# Determination of the share of Y replaced by Hf at which YB2 (P6/mmm) attains a target shear modulus

Calculations with PBEsol in Quantum ESPRESSO were used to find the share of Y replaced by Hf that brings the shear modulus of YB2 (P6/mmm) to 204.9 GPa within 7.0 GPa. The computed settings are restricted to 0, 33.3, 66.7 and 100 %.

At 66.7 %, the first calculation yields 225.3 GPa. This is above the target. A single run does not show which direction to take, so a second run was made at 100 %, giving 252.1 GPa. From a straight line through the previous two runs, the target is expected at about 41 %. The next run was therefore made at 33.3 % and gives 191.4 GPa. Between the adjacent settings 33.3 % and 66.7 % the result passes the target of 204.9 GPa, but at neither setting is it within the tolerance. The best available setting is 33.3 % (191.4 GPa). Interpolating linearly gives approximately 47 %.